# Setting the mean nearest-neighbour distance of Ni3S4 (Fd-3m) by adjustment of the strain along [111] under uniaxial stress

The question is at which strain along [111] under uniaxial stress the mean nearest-neighbour distance of Ni3S4 (Fd-3m) reaches 2.175 Å, to within 0.001 Å. Calculations with the unnamed code at the PBEsol level are used to answer it. Calculations are, however, available only at -1.5, 0, +1.5 and +3 %, so the answer must be drawn from these settings alone.

We begin at 0 %, which gives 2.180 Å.
It is known that stretching a crystal usually moves its atoms apart. As the result obtained so far is too high, the search moves accordingly to -1.5 %, where the value is 2.175 Å.
This agrees with the target of 2.175 Å to within the tolerance, and the search ends after two runs.